Take SrInAs (P3m1). We change its share of Sr replaced by Na until the distance to the site's neighbours is 3.039 Å, within 0.001 Å. The calculations are PBEsol, done in VASP. There are runs at 0, 11.11, 16.67 and 25 %. Those are the only settings we can use.

At 0 %, the first run gives 3.063 Å. With the extreme setting yielding an excessive value in the first run, the remaining candidates all lie on a single side. The subsequent calculation at 11.11 % returns 3.056 Å. The value improved but has not reached the target. So we continue to 16.67 %, which gives 3.041 Å. The trend is right. We just need more of it, so we run at 25 %. That gives 3.035 Å. The search ends without a match. The results for 16.67 % and 25 % lie on either side of 3.039 Å. These settings are neighbours, and neither is within the tolerance. 16.67 % is closest, with 3.041 Å. Between them, a straight line crosses the target at about 19.4 %.